**Candidate search for a specified density of states near the Fermi level among crystals that contain ruthenium**

This search looked for a crystal among 12 crystals that contain ruthenium whose density of states near the Fermi level was 0.53 states/eV per atom to within 0.03 states/eV per atom. Each candidate was calculated separately with PBEsol in GPAW 26.7.0. Values of mean atomic mass, available in advance for all candidates, are listed here.

```
candidate           mean atomic mass (u)
PtRu2 (P-62m)                      132.4
TaRu (Cmmm)                        141.0
LaRu2BiO6 (P4/mmm)                  64.6
Ru3Mo2 (P3m1)                       99.0
BaYCuRuO5 (P4mm)                    52.3
CdRuP2 (R3m)                        68.9
LaRu3Pb2 (P6/mmm)                  142.8
RuWO5 (Amm2)                        52.1
Co4PdPt2Ru (P2/m)                  104.2
CoRuMo4 (R-3m)                      90.6
PtRhRu2 (P4mm)                     125.0
Ti2CuRu (P4mm)                      65.1
```

Earlier results for crystals that contain ruthenium showed that those with a higher mean atomic mass mostly had a higher density of states near the Fermi level. This guided the choice of candidates. For the first candidate, CoRuMo4, the calculated density of states near the Fermi level was 1.41 states/eV per atom. Since the last result exceeded the target, RuWO5 was tried next, as its mean atomic mass of 52.1 u was lower. It gave 0.25 states/eV per atom. The last two results, joined by a straight line, suggested a mean atomic mass of about 61.4 u. The next run was therefore for LaRu2BiO6 (P4/mmm), at 64.6 u, and gave 0.80 states/eV per atom. A straight line through the last two results gave about 58.5 u for the mean atomic mass at the target. The candidate left closest to this was BaYCuRuO5, at 52.3 u, and it gave 0.42 states/eV per atom. Outcome of the search: no match. Following the results and the rule used to choose candidates, the mean atomic mass of the wanted crystal was expected to lie between 52.3 u and 64.6 u. No untried candidate was in that window. The closest value, 0.42 states/eV per atom, came from BaYCuRuO5.